This search looks for the share of As replaced by P that gives ZnSnAs2 (I-42d) a mean nearest-neighbour distance of 2.428 Å, within 0.004 Å. All runs use MACE-MPA-0+D3(BJ) in MACE. Only a fixed set of settings is available for runs, namely 0, 25, 50, 75 and 100 %.

Our first run is at 75 %, with a result of 2.420 Å. The value is too low, but one run does not show the direction. We try 25 % next and get 2.445 Å. The last two runs, joined by a straight line, point to about 59 %. So we take 50 %, the closest available setting, which gives 2.430 Å. That lands within the tolerance, so we are done after three runs.